The question for WS2 (R3m) is at which strain along [0001] under uniaxial stress its density reaches 7.77 g/cm³, within 0.01 g/cm³. We answer it with PBE+D3(BJ) calculations in GPAW. For this study, runs are limited to -1, 0, +1 and +2 %, with nothing in between.

Starting point: 0 %, which gives 7.91 g/cm³. So far the result is too high. We know that stretching a crystal usually lowers its density, so that points to +1 % as the next setting. It gives 7.84 g/cm³. The straight line through the two most recent runs hits the target around +2.0 %. At +2 %, the nearest available setting, we get 7.77 g/cm³. That result is within the tolerance, which wraps up the search after three runs.